## Selecting among crystals that contain silicon by Young's modulus

The question is which of 12 crystals that contain silicon has a Young's modulus of 258.72 GPa, within 8.00 GPa. The Young's modulus is calculated for one candidate at a time, with PET-OMat-S in UPET 0.3.1. The table below gives the formation energy for each candidate. These values come from earlier calculations.

```
candidate       structure  formation energy (eV/atom)
Hf2TaSi2Ge4          C222                      -0.380
NiSiGe       half-Heusler                      -0.227
TiMoSi3Ge            Amm2                      -0.363
CoPdSiGe             P4mm                      -0.291
Ti4NiPt3Si8            Pm                      -0.500
HfTiSi4              F222                      -0.484
Co3PtSi4               R3                      -0.523
CdAg2SiTe4           Aem2                      -0.127
HfW3Si3Ge              Pm                      -0.093
Zn2SiGeN4              Pc                      -0.540
V2NiPdSi2             R3m                      -0.037
MoSiN2               P3m1                      -0.624
```

Earlier results for crystals that contain silicon show a pattern. Those with a higher formation energy mostly have a lower Young's modulus. This guides our choice among them.

Hf2TaSi2Ge4 is the first candidate. It gives a Young's modulus of 212.02 GPa.

The result is too low. The search moves to a lower formation energy. The next candidate is HfTiSi4, at -0.484 eV/atom. It yields 222.88 GPa.

The value is too low. We therefore choose a crystal with a lower formation energy. That crystal is Zn2SiGeN4, with -0.540 eV/atom. It gives 261.81 GPa.

The result lies within the tolerance. So this is the crystal sought.